# TiPtSi (Pnma): the biaxial strain in the (010) plane that gives a chosen in-plane stress

Search over biaxial strain in the (010) plane for TiPtSi (Pnma). Target in-plane stress: 2.529 GPa within 0.600 GPa. Each run is a PET-MAD-S 1.6 calculation in UPET 0.3.1. Calculations can be done for -2, -1, +1 and +2 % and for no other settings.

Run 1, at -1 %: -3.064 GPa.

The value so far is too low. It is known that more stretching needs more tensile stress. So the next setting is +2 %. It gives 4.858 GPa.

A straight line through the last two runs reaches the target at about +1.1 %. The nearest available setting is +1 %. It gives 2.612 GPa.

The value is within the tolerance. The target was 2.529 GPa. Runs made: three runs.